We want the biaxial strain in the (0001) plane that brings the volume per atom of Na3Sb (P6_3/mmc) to 28.57 Å³, to within 0.08 Å³. Calculations with PET-OMAD-S in UPET are used to find it. In this workflow the setting can take the values -1.5, -0.75, 0, +0.75 and +1.5 % and nothing in between.

Our first setting is +0.75 %. The result is 29.30 Å³.

The current value is too high. Since stretching a crystal usually gives it more volume, the next setting has to lie on the side that corrects this, which is 0 %. It gives 28.91 Å³.

From a straight line through the last two points, the target should lie near -0.65 %. The nearest setting we can use is -0.75 %, and it gives 28.52 Å³.

That is close enough to 28.57 Å³ to fall within the tolerance, and the search stops after three runs.